The task is to find the share of Si replaced by Hf giving SiO2 (rutile) an electronic permittivity of 4.24, to within 0.08. Runs are done with PBEsol in the unnamed plane-wave code. Runs are possible only at 0, 25, 50, 75 and 100 %.

At 0 %, the first run gives 3.49. Result of the first run: too low, at the end of the range of settings. The search therefore continues on the one remaining side, with 50 %, which gives 4.41. The target is bracketed by 0 % and 50 %. At 25 %, between them, the result is 4.00. Outcome: no suitable setting. The results for the neighbours 25 % and 50 % enclose 4.24, both outside the tolerance. 50 % is closest, giving 4.41. The line through both results meets the target at roughly 40 %.